### Tuning Ga2In3Sb4As (R3m) to a set density through the biaxial strain in the (0001) plane

The density of Ga2In3Sb4As (R3m) depends on the biaxial strain in the (0001) plane. Which biaxial strain in the (0001) plane gives 5.667 g/cm³, within 0.010 g/cm³? PBEsol calculations in VASP are used to find out. Runs are available only at -2.4, -1.6, -0.8 and 0 %.

Run 1 at 0 % gives 5.596 g/cm³. Current value: too low. It is known that stretching a crystal usually lowers its density. That points to -1.6 %, which gives 5.724 g/cm³. The last two runs, joined by a straight line, point to about -0.89 %. The closest available setting is -0.8 %, which gives 5.660 g/cm³. This is within the tolerance. The search ends.

The table below gives every run described above, in order.

| strain (%) | density (g/cm³) |
|---|---|
| 0 | 5.596 |
| -1.6 | 5.724 |
| -0.8 | 5.660 |